We want to find the strain along [100] under uniaxial stress that brings the volume per atom of Al4CuAu (Cccm) to 16.47 Å³, give or take 0.02 Å³, using MACE-MPA-0 in MACE 0.3.16. Runs can be done at -2.4, -1.2, 0, +1.2 and +2.4 %, but not at any setting in between or beyond.

At 0 %, the first result is 16.30 Å³.

So far the value is too low. Since stretching a crystal usually gives it more volume, the next setting to try is +1.2 %, which gives 16.39 Å³.

From a straight line through the two latest results, the target should be reached at about +2.3 %. Running at +2.4 %, the nearest option, gives 16.46 Å³.

This lies within the tolerance, and we stop here after three runs.